The question was which of 14 films with (010) faces had a surface energy of 0.818 J/m², within 0.020 J/m². The surface energy was calculated with Stillinger-Weber in LAMMPS, one candidate at a time. Previous calculations supplied the mean nearest-neighbour distance of all candidates, which are set out in the following table.

\begin{tabular}{lrrr}
\hline
candidate & crystal structure & film & mean nearest-neighbour distance (Å) \\
\hline
ZnHg2Te3(010) & Imm2 & 13.8 Å & 2.697 \\
Cd5Se2S3(010) & Cm & 8.4 Å & 2.544 \\
Zn2CdSe2S(010) & Cm & 8.1 Å & 2.424 \\
Zn2SeS(010) & Pmc2\_1 & 20.5 Å & 2.385 \\
Zn4TeSeS2(010) & Cm & 10.1 Å & 2.410 \\
ZnCdHg2S4(010) & Cm & 10.3 Å & 2.440 \\
Hg4TeSeS2(010) & Cm & 10.8 Å & 2.582 \\
Cd3SeS2(010) & Imm2 & 12.6 Å & 2.541 \\
Zn5HgTe6(010) & Cm & 13.0 Å & 2.654 \\
Zn5SeS4(010) & Cm & 7.7 Å & 2.357 \\
Cd4TeSeS2(010) & Cm & 10.7 Å & 2.578 \\
Hg3SeS2(010) & Cm & 6.3 Å & 2.553 \\
ZnCdSeS(010) & Pmc2\_1 & 21.1 Å & 2.444 \\
ZnCdHgS3(010) & Cm & 8.1 Å & 2.412 \\
\hline
\end{tabular}

For films with (010) faces, earlier work had found that the surface energy tended to be lower when the mean nearest-neighbour distance was larger. This served as a guide in choosing candidates.

For Zn2SeS(010), the first candidate, the surface energy was 0.857 J/m². As the value was above the target, Zn4TeSeS2(010) was calculated next, having a larger mean nearest-neighbour distance, 2.410 Å. It gave 0.932 J/m². Contrary to the rule of thumb, Zn4TeSeS2(010) gave a value further from the target. The mean nearest-neighbour distance was thus not the only factor, and the search continued. Since the result was too high, the search moved to ZnCdSeS(010), a crystal with a larger mean nearest-neighbour distance of 2.444 Å. Its value was 0.816 J/m². This crystal was therefore the one sought, and the search ended after three runs.